This record addresses the following question: which of 15 crystals that contain platinum has a density of 18.6 g/cm³, within 0.4 g/cm³? The density is calculated for one candidate at a time with optB88-vdW in VASP. The candidates and their known mean atomic mass are as follows.

```
candidate	structure	mean atomic mass (u)
PtB	P6_3/mmc	103
Pd2PtIrGe4	Pm	111
Fe2NiPt	P2/m	91
Cu2PtRh	R3m	106
NbPt6Mo	P-6m2	170
NiPt2Si6	Immm	69
Ni6PdPt	P4/mmm	82
LaNi2Pt3	Cmmm	140
CoCu2Pt	R3m	95
PtSi2SnC2	Imm2	66
AgPt5	P4/mmm	181
Ti2Co3PtIr2	C2/m	107
K2PtC2	P-3m1	59
ZrPtSi	half-Heusler	105
Ti2Co3Pt3	R-3m	107
```

In earlier results for crystals that contain platinum, the density was mostly higher when the mean atomic mass was higher. This tendency is used to select among the candidates.

For NbPt6Mo, the first crystal calculated, the density is 17.8 g/cm³. This result is too low. A crystal with a higher mean atomic mass is therefore next. This is AgPt5, with a mean atomic mass of 181 u. It gives 18.7 g/cm³. As the result falls within the tolerance, this crystal is the one the search was for.